# Worked exercise: searching crystals that contain titanium for a given maximum zone-centre phonon frequency without LO shift

The task is to find, among 11 crystals that contain titanium, a crystal with a maximum zone-centre phonon frequency without LO shift of 618.1 cm⁻¹, within 10.0 cm⁻¹. The maximum zone-centre phonon frequency without LO shift is computed for one candidate after another, using PET-OMAD-S in UPET.

We already know the bulk modulus for every candidate from earlier calculations. They are collected in the following table.

| candidate | structure | bulk modulus (GPa) |
|---|---|---|
| Ti3InGe | Pm-3m | 96 |
| Cs4TiSe4 | P-43m | 13 |
| TiAu | P4/nmm | 150 |
| Ti3CdC | Pm-3m | 147 |
| TiNbSiC | R3m | 172 |
| Ti2Ru3MoSi3 | Amm2 | 215 |
| ZrHfTi2S8 | C2/m | 45 |
| Ti2Ta2VC5 | R-3m | 273 |
| Ti2Nb4C3 | P-3m1 | 170 |
| TiSnS4 | I-4 | 13 |
| HfTi2MoSi8 | Pm | 142 |

Earlier results for crystals that contain titanium show a trend. Those with a higher bulk modulus mostly have a higher maximum zone-centre phonon frequency without LO shift. We use this to guide the choice. We start with TiSnS4. The calculation gives 418.2 cm⁻¹. That value is too low. A higher bulk modulus should help, so we try HfTi2MoSi8 (142 GPa). The result is 444.3 cm⁻¹. The last result lies below the target. We pick Ti2Ru3MoSi3, since its bulk modulus of 215 GPa is higher. Its result is 460.9 cm⁻¹. This is too low. So we choose a crystal with a higher bulk modulus: Ti2Ta2VC5, with 273 GPa. It gives 707.5 cm⁻¹. Consider the range that the search rule and the earlier results allow. The wanted bulk modulus lies between 215 GPa and 273 GPa. We check the untried candidates against this range. None of them falls inside it. The best result remains 707.5 cm⁻¹, obtained for Ti2Ta2VC5.